This search runs through 10 crystals that contain chlorine to find a maximum zone-centre phonon frequency without LO shift of 364.15 cm⁻¹, allowing 6.00 cm⁻¹. Calculations with MACE-MPA-0 in MACE are done for one crystal at a time. The candidates and their known mean atomic masses are listed here.

| candidate | structure | mean atomic mass (u) |
|---|---|---|
| Sr2Pb2As3Cl3 | Cm | 92.1 |
| Cs2Ba2Br3Cl3 | P-4m2 | 88.7 |
| Cs2InAuCl6 | Pmn2_1 | 79.0 |
| CsCuCl2 | P4/nmm | 66.8 |
| Cs3ICl2 | P-6m2 | 99.4 |
| CrCoCl2F2 | Cmmm | 36.6 |
| Cd2AsCl | P3m1 | 83.8 |
| Tl2BrCl | P4/mmm | 131.0 |
| K6BrCl5 | P2/m | 41.0 |
| LiAg3Cl4 | C2/m | 59.0 |

Previous results for crystals that contain chlorine relate the two properties. Those with a higher mean atomic mass mostly have a lower maximum zone-centre phonon frequency without LO shift, and this directs the choice. The search starts with Cs2Ba2Br3Cl3, which gives 210.59 cm⁻¹. This is too low, so a crystal with a lower mean atomic mass is next: CrCoCl2F2, with 36.6 u. It gives 361.01 cm⁻¹. The result matches the target of 364.15 cm⁻¹ within the tolerance. This crystal is the one looked for.